## Finding the strain along [001] under uniaxial stress that gives CsSnI3 (cubic perovskite) a target uniaxial stress

We look for the strain along [001] under uniaxial stress that brings the uniaxial stress of CsSnI3 (cubic perovskite) to 0.6 GPa, with a tolerance of 0.1 GPa. Each run uses PBEsol in GPAW 26.7.0. You can run the calculation only at -1.6, -0.8, +0.8 and +1.6 %.

The first run, at -0.8 %, gives -0.4 GPa.

The current value is too low. From physics we know that more stretching needs more tensile stress, so +0.8 % is the sensible next choice. It yields 0.3 GPa.

Drawing a straight line through the last two results puts the target near +1.49 %. The run at +1.6 %, the nearest setting, gives 0.6 GPa.

That meets the target within the tolerance. The search ends here, after three runs.